The share of O replaced by S is varied until the lattice parameter b of NbO2 (Cm), calculated with rVV10 in the unnamed code, lies within 0.02 Å of 3.37 Å. Calculations are available only at 0, 25, 50, 75 and 100 %.

A first run at 50 % yields 3.22 Å. A second run is needed to find the direction, as the value is too low. At 100 % it gives 3.37 Å. This is within the tolerance, so the search ends after two runs.